We looked for the biaxial strain in the (0001) plane that brings the volume per atom of CoRu (P3m1) to 11.62 Å³, with a tolerance of 0.03 Å³, using PBEsol in the unnamed plane-wave code. The runs were limited to -2, -1, 0, +1 and +2 %, so no other settings were available to us.

The run at -1 % comes out at 11.78 Å³. Our current value is too high. From physics we expect that stretching a crystal usually gives it more volume. Following that, we chose -2 %, and it gave 11.61 Å³.

We stopped here, since this result is within the tolerance. In total the search took two runs. An interpolation between the runs puts the exact value of 11.62 Å³ at about -1.94 %.